We ask at which biaxial strain in the (110) plane the density of Zn4Si3GeN8 (P-4) reaches 5.25 g/cm³, within 0.01 g/cm³, and answer this with LDA calculations in VASP. Calculations are available only at the following settings: -0.8, 0, +0.8 and +1.6 %.

The first run, at 0 %, gives 5.37 g/cm³. The current value is too high, and the physics offers a clear guide here: stretching a crystal usually lowers its density. Following this, the search turns to +1.6 %, where the value is 5.25 g/cm³. The value falls within the tolerance, and the search stops here, having used two runs.